## Finding the pressure that gives BN (P6_3/mmc) the wanted minimum direct gap

For BN (P6_3/mmc), I'm looking for the pressure that gives a minimum direct gap of 3.146 eV ± 0.020 eV, using PBE in CP2K. Before these calculations, the structures had been relaxed with rev-vdW-DF2. Calculations were possible at 0, 1.5, 3 and 4.5 GPa, and at no other settings.

Starting point 3 GPa, result 3.247 eV. The value is above the target, but one run says nothing about the slope. A second run at 0 GPa gives 3.532 eV. Drawing a straight line through the last two results puts the target near 4.1 GPa. I ran the nearest setting, 4.5 GPa, and got 3.139 eV. With 3.139 eV at 4.5 GPa, the target is met. The search took three runs in all.